The question here is what biaxial strain in the (001) plane brings the band gap of AlGa5As6 (Cm) to 0.93 eV, within 0.01 eV. Runs with r2SCAN in VASP 6.6.1 are used to find it. Calculations exist at -1, -0.5, 0, +0.5 and +1 %. Settings in between were not run.

Starting at 0 %, the calculation gives 1.07 eV. The result lies above the target. To learn which way to go, a second run is made at -0.5 %, giving 1.09 eV.

That moved away from the target. The search therefore turns to +1 %, on the other side, which gives 0.93 eV. The result is within the tolerance, so the search stops here.